### Target density within crystals that contain oxygen

This entry searches 13 crystals that contain oxygen for a density of 5.516 g/cm³. A deviation of 0.100 g/cm³ is accepted. Each candidate is calculated in turn with rigid-ion Morse in LAMMPS. The candidates and their known mean atomic masses are listed below.

| candidate | structure | mean atomic mass (u) |
|---|---|---|
| TiGe3O8 | Cmmm | 32.8 |
| SiGeO4 | P-6m2 | 27.5 |
| CaSc2TiO6 | Imm2 | 27.4 |
| TiSiO4 | F222 | 23.3 |
| Si3SnO8 | Imm2 | 27.6 |
| BaSc2TiO6 | R32 | 37.1 |
| MgZn7O8 | Cm | 38.1 |
| Si3SnO8 | Pmmm | 27.6 |
| ZrTiZn2O6 | R3 | 36.6 |
| MgZnO2 | Pna2_1 | 30.4 |
| TiSn3O8 | C222 | 44.3 |
| MgCo2O3 | P3m1 | 31.7 |
| Mg2ZnO3 | P6_3/mmc | 27.0 |

Among crystals that contain oxygen, a higher mean atomic mass mostly goes with a higher density. This rule comes from earlier results. It is used to pick the next candidate.

The search starts with TiSn3O8. The result is 5.768 g/cm³. The target is lower. Hence MgZn7O8 is tried, whose mean atomic mass is lower at 38.1 u. Its value is 5.419 g/cm³. The crystal matches the target within the tolerance. No further candidates are needed.